Setting the density of TaNb3 (Fm-3m) by varying the biaxial strain in the (001) plane

For TaNb3 (Fm-3m), we look for the biaxial strain in the (001) plane that brings the density to 10.91 g/cm³, within 0.01 g/cm³. The runs are done with PET-OMAD-S in UPET 0.3.1. Runs can only be done at -2, -1, 0, +1 and +2 %. Nothing in between is available.

At +2 %, the first calculation yields 10.71 g/cm³.
We know that stretching a crystal usually lowers its density. With the value so far too low, the next setting to try is 0 %. It gives 10.85 g/cm³.
From a linear estimate through the last two points, the target lies near -0.9 %. The closest available setting, -1 %, yields 10.92 g/cm³.
This meets the tolerance, which ends the search after three runs.